Which of the 10 crystals of space group Pmm2 that contain selenium has an effective electron mass of 0.070 mₑ, within 0.004 mₑ, is found by calculating candidates in turn with PBEsol in VASP. Previous calculations provide the band gap of all candidates. They are collected in the following table.

```
candidate	band gap (eV)
Mg2Cd2Te2SeS	1.1
Mg4Te2SeS	1.7
Zn4TeSeS2	1.1
Zn2BeHgTe2Se2	0.3
MgBeCd2Se4	1.4
Mg3CdTe3Se	1.6
MgCd3Te2SeS	0.7
Zn8Te7Se	1.0
MgHgTeSe	0.4
AlCuSeS	1.0
```

Earlier results for crystals of space group Pmm2 that contain selenium show that those with a larger band gap mostly have a larger effective electron mass. This guides the choice of the next candidate.

The first candidate is AlCuSeS. Its effective electron mass comes out at 0.173 mₑ. Too high. Next is a crystal with a smaller band gap, namely Zn2BeHgTe2Se2 (0.3 eV), which gives 0.070 mₑ. The result is within the tolerance, so this is the crystal that was looked for.